# Choice of strain along [0001] under uniaxial stress to reach a specified transverse strain for Th2Sn3Bi3 (R-3m)

Using VASP with r2SCAN, a series of runs is made to locate the strain along [0001] under uniaxial stress at which the transverse strain of Th2Sn3Bi3 (R-3m) matches −0.513 % to within 0.100 %. It should be borne in mind that the workflow permits runs at -3, -1.5, +1.5 and +3 % alone.

Starting at −3 % yields 1.035 %. The value so far is too high. Since a crystal that is stretched in one direction usually shrinks across it, the next setting lies on the side this indicates, and −1.5 % gives 0.488 %. Fitting a straight line to the last two results puts the target at roughly +1.2 %. The closest setting that can be used is +1.5 %, and it gives −0.488 %. That lies within tolerance of the target of −0.513 %, and the search stops after three runs.